At which pressure does the change in volume per atom of GaSbTeS2 (Imm2) reach -8.761 %, within 0.500 %? Calculations with r2SCAN in GPAW 26.7.0 answer this. Calculations are available only at 1, 2, 3 and 4 GPa.

The first run is made at 4 GPa. The result is -14.101 %.

A result that is too low at an extreme setting leaves settings on one side only. The search therefore continued with 2 GPa. This run gave -8.496 %.

The value is within the tolerance of the target, so the search stopped.